At which pressure the lattice parameter c of Co2Cu4PdPt (P4mm) comes to 13.664 Å, within 0.020 Å, is settled here by calculations with PBE in VASP. Only the settings 0, 5, 10 and 15 GPa were available for the runs.

Starting at 0 GPa, the calculation gives 14.134 Å. It is known that pressure usually shortens the lattice parameters. With the present value too high, the next run therefore uses 5 GPa, which yields 13.950 Å. According to a linear estimate from the last two runs, the target lies near 12.8 GPa. The closest available setting, 15 GPa, gives 13.656 Å. With this value inside the tolerance, the search is complete after three runs.